Finding the pressure that gives HfAl2SnO6 (P4/mmm) the wanted mean nearest-neighbour distance

This page tracks a search: what pressure brings the mean nearest-neighbour distance of HfAl2SnO6 (P4/mmm) to 1.9635 Å, to within 0.0008 Å? The calculations use AM05 in VASP 6.6.1. We pick the answer from 0, 2, 4 and 6 GPa, because those are the only settings we can run.

We begin with 0 GPa, which gives 1.9748 Å. The current value is too high. Physics tells us that pressure usually brings the atoms closer together. On that basis we pick 2 GPa next and get 1.9692 Å. A straight line through the last two points meets the target at roughly 4.0 GPa. At 4 GPa, the nearest setting, we get 1.9640 Å. That is close enough to the target of 1.9635 Å, and the search ends.